Setting the lattice parameter a of Ti3VN4 (Pm-3m) by varying the pressure

The question is which pressure gives Ti3VN4 (Pm-3m) a lattice parameter a of 4.1701 Å, with a tolerance of 0.0020 Å. PBEsol calculations in GPAW settle it. The choice is limited to 0, 2.5, 5 and 10 GPa, since calculations are possible at these settings and at no others.

The first run, at 10 GPa, gives 4.1399 Å. It is known that pressure usually shortens the lattice parameters. Because the current value is too low, the next run used 5 GPa and obtained 4.1604 Å. A straight line through the last two runs reaches the target at about 2.6 GPa. The nearest available setting, 2.5 GPa, gives 4.1713 Å. That result is within the tolerance, and the search stops after three runs.

For reference, the runs described so far are listed below in the order of their execution.

| pressure (GPa) | a (Å) |
|---|---|
| 10 | 4.1399 |
| 5 | 4.1604 |
| 2.5 | 4.1713 |